# Selecting from point defects in crystals that contain tungsten by change in volume per atom

The aim is to find, among 12 point defects in crystals that contain tungsten, one with a change in volume per atom of −0.720 % (tolerance 0.100 %). Each candidate is calculated in turn with MACE-MPA-0+D3(BJ) in MACE. From earlier calculations, the candidates have the following distances to the site's neighbours:

| candidate | crystal structure | defect | mean distance to neighbours (Å) |
|---|---|---|---|
| WSnSeS3 | P3m1 | P-doped, cell of 24 atoms | 2.4325 |
| W3MoSe8 | Pmm2 | Bi-doped, cell of 24 atoms | 2.8315 |
| W2MoS6 | Cm | V-doped, cell of 36 atoms | 2.3522 |
| WSeS | P6_3mc | Cl-doped, cell of 24 atoms | 2.4848 |
| W2TeSe2S | P3m1 | Br-doped, cell of 24 atoms | 2.7119 |
| WMoS4 | Pmmn | 12.5% Al | 2.3753 |
| W3MoSe6S2 | P3m1 | 16.7% As | 2.5730 |
| WTeSe | P6_3mc | I-doped, cell of 24 atoms | 2.7838 |
| W2Mo2Se5S3 | P3m1 | V-doped, cell of 36 atoms | 2.4218 |
| W2Te2SeS | P3m1 | 25% Sb | 2.7930 |
| WMoTe2S2 | P3m1 | 25% In | 3.2843 |
| W3MoTe4Se4 | P3m1 | Br-doped, cell of 36 atoms | 2.6637 |

Earlier results for point defects in crystals that contain tungsten show that those with a larger distance to the site's neighbours mostly have a larger change in volume per atom, which guides the choice.

Starting with P-doped WSnSeS3, the change in volume per atom comes out as −2.650 %.

Too low. Next is I-doped WTeSe, with the larger distance to the site's neighbours of 2.7838 Å, giving 1.232 %.

A linear estimate from the last two results points to a distance to the site's neighbours near 2.6072 Å, so we take W3MoSe6S2 with 16.7% As (2.5730 Å), the nearest remaining, and get −0.703 %.

The target, −0.720 %, is met within tolerance, so the search ends with this crystal after three runs.